Search over biaxial strain in the (100) plane for the in-plane stress of ZrHf2TiN4 (C2/m)

Calculations with r2SCAN in VASP 6.6.1 were used to find the biaxial strain in the (100) plane at which the in-plane stress of ZrHf2TiN4 (C2/m) came to -12.52 GPa, to within 2.00 GPa. Runs were available for -3, -1.5, +1.5 and +3 %, and only for these.

The first run, at -1.5 %, gave -7.77 GPa.

-3 % was run next and gave -16.45 GPa. It lay on the side indicated by physics, since more stretching needs more tensile stress and the value so far had been too high. Between the neighbouring settings -3 % and -1.5 %, the results bracketed the target of -12.52 GPa, yet neither lay within the tolerance. The nearer of the two was -3 %, at -16.45 GPa. Interpolating in a straight line gave about -2.3 % for the target.